### Selecting from crystals that contain copper by formation energy

The question is which of 13 crystals that contain copper reaches a formation energy of -2.07 eV/atom, within 0.08 eV/atom. We answer it by calculating one candidate after the other with PBE in Quantum ESPRESSO 7.5.

The table below lists the mean atomic mass of each candidate, which is already known.

\begin{tabular}{lrr}
\hline
candidate & structure & mean atomic mass (u) \\
\hline
InCu7O4 & C2/m & 51.97 \\
Be3CuO4 & Amm2 & 19.32 \\
CuW2 & fluorite & 143.74 \\
SrCu2B2O6 & I4/mcm & 30.21 \\
AlCuSn2O6 & R3 & 42.39 \\
Mg2CdCu3O6 & Cm & 37.30 \\
YScCu2 & Heusler & 65.24 \\
Al3Cu2 & P-3m1 & 41.61 \\
Sc2CuAg & Heusler & 65.33 \\
TiCu2Ag & F-43m & 70.71 \\
Ti2Cu2Ag & R3m & 66.14 \\
MgCuO2 & Cm & 29.96 \\
Al6Cu2Ru & P-3m1 & 43.34 \\
\hline
\end{tabular}

Earlier results for crystals that contain copper show that those with a higher mean atomic mass mostly have a higher formation energy. We use this to guide the choice.

The search opens with MgCuO2. Its formation energy is -1.46 eV/atom.

The value lies above the target. Moving to a lower mean atomic mass, we calculate Be3CuO4, whose mean atomic mass is 19.32 u, and get -2.03 eV/atom.

This is the crystal we were looking for, and the search ends here after two runs.